Selecting from crystals of three elements by minimum direct gap

Which of 16 crystals of three elements has a minimum direct gap of 3.4 eV, within 0.1 eV? We calculate the minimum direct gap one candidate at a time with LDA in CP2K. The table below lists the volume per atom for every candidate, taken from earlier calculations.

| candidate | structure | volume per atom (Å³) |
|---|---|---|
| Al3Ga4N7 | R3m | 10.8 |
| AlGa3O6 | R3 | 9.2 |
| ScGa5N6 | P3m1 | 11.7 |
| AlInP2 | R3m | 22.3 |
| Mg2NCl | R-3m | 13.7 |
| SiSeS | P2/m | 19.1 |
| TiZnO3 | Imma | 9.8 |
| AlGa2N3 | Immm | 8.9 |
| MgSiP2 | Pna2_1 | 20.5 |
| SiGeO4 | P-42_1m | 8.3 |
| Ga2TeS2 | I4_1md | 24.3 |
| Sc2GaN3 | P3m1 | 13.0 |
| Ga3AlAs4 | P-43m | 22.2 |
| InAlSb2 | I-42d | 30.9 |
| CsSnAs | P6_3mc | 33.5 |
| Al4GaAs5 | Imm2 | 22.3 |

Among crystals of three elements, a larger volume per atom has mostly gone with a smaller minimum direct gap in earlier results. We use this to pick candidates.

The first candidate is AlInP2, with a minimum direct gap of 1.5 eV.

Since the value falls short, we try SiGeO4, whose volume per atom is smaller at 8.3 Å³. It gives 3.3 eV.

SiGeO4 yields 3.3 eV, close enough to 3.4 eV. In all, two runs were needed.